# Finding the pressure that gives MoTeO6 (P4/mmm) a chosen mean nearest-neighbour distance

At which pressure does the mean nearest-neighbour distance of MoTeO6 (P4/mmm) come to 1.8807 Å? The tolerance is 0.0008 Å. To answer this, I ran PBEsol calculations in VASP. The calculations can only be done at 0, 1.5, 3 and 6 GPa.

At 0 GPa, the first run gives 1.8897 Å. So far the result is too high. Since pressure usually brings the atoms closer together, the next setting should be 3 GPa. The run with 3 GPa gives 1.8810 Å. This result is within the tolerance of the target. The search ends here.